# Transverse strain of AlIn2N3 (P-3m1) as a function of strain along [0001] under uniaxial stress

At which strain along [0001] under uniaxial stress does the transverse strain of AlIn2N3 (P-3m1) reach -0.418 %, within 0.050 %? Calculations with PBEsol in Quantum ESPRESSO 7.5 answer this. The data set covers -2.4, -1.2, +1.2 and +2.4 % and no other settings.

The search begins at -1.2 %, with a result of 0.242 %. Because a crystal that is stretched in one direction usually shrinks across it, a value that is too high calls for a move to +2.4 %. The run with +2.4 % gives -0.423 %. The result is within the tolerance, so no further run is needed. An interpolation between the runs gives exactly -0.418 % at about +2.37 %.